Consider Na2Hf3Cl8 (R3m). Calculations with r2SCAN in GPAW 26.7.0 are used to find the biaxial strain in the (11-20) plane at which its band gap equals 0.545 eV, to within 0.006 eV. In this exercise the calculations can be carried out only at the settings 0, +1.5, +3 and +4.5 %, so the answer must be chosen from among these values.

At 0 %, the starting point, the result is 0.560 eV. The first run sat at the very edge of the available settings, and its value came out too high. That leaves only one direction in which to move, so the next run uses +3 %. The result is 0.501 eV.

With the target bracketed by the runs at 0 % and +3 %, we take +1.5 % as the next setting and find 0.531 eV. The target of 0.545 eV falls between the results for 0 % and +1.5 %, two neighbouring settings, and neither of these results lies within the tolerance. The nearer is +1.5 %, at 0.531 eV. If the result changed linearly between the two settings, the target would be reached at about +0.8 %.